Our question concerns GeSnO4 (single layer): which strain along a shortest lattice vector under uniaxial stress yields a maximum zone-centre phonon frequency without LO shift of 641 cm⁻¹ within 1 cm⁻¹? We proceed by running PET-MAD-S 1.6 calculations in UPET 0.3.1. Since calculations could be done at -1.6, -0.8, 0, +0.8 and +1.6 % only, the question must be answered among these values.

The search opens with a run at 0 %, which gives 633 cm⁻¹. The value is below the target. With only one point we cannot tell the direction, so we try +1.6 % as well, which gives 627 cm⁻¹.

A straight line through the last two runs reaches the target at about -2.13 %. The nearest available setting is -1.6 %, which gives 641 cm⁻¹. This lies within the tolerance, so 641 cm⁻¹ counts as reached after three runs in total.